# Ni2PtIrSi4 (Pm): in-plane stress as a function of biaxial strain in the (100) plane

This entry seeks the biaxial strain in the (100) plane at which Ni2PtIrSi4 (Pm) has an in-plane stress of -5.372 GPa. A deviation of 0.500 GPa is accepted. The runs use MACE-MPA-0 in MACE. Each run must use one of the settings -2, -1, +1 and +2 %.

Run one is at +2 %. It gives 4.863 GPa. It is known that more stretching needs more tensile stress. The value reached so far is too high. The next run therefore uses -1 %. Its result is -2.694 GPa. A straight line through the last two runs reaches the target at about -2.1 %. The nearest available setting is -2 %. It gives -5.567 GPa. This value counts as a match for the target of -5.372 GPa. The search ends here.